Setting the band gap of Al3InSb4 (Amm2) by adjusting the strain along [001] under uniaxial stress

Here the goal is a band gap of 1.370 eV for Al3InSb4 (Amm2), within 0.006 eV, and the setting to vary is strain along [001] under uniaxial stress. All runs use HSE06@PBE in GPAW 26.7.0. The crystal structures had been relaxed with PBE before these calculations. Settings other than -1, 0, +1 and +2 % could not be run, so only those values are covered.

At 0 %, the first calculation comes out at 1.339 eV.

To see which way to go from a value that is too low, a second run at −1 % is needed. It gives 1.367 eV.

That matches 1.370 eV within tolerance, so the search is done.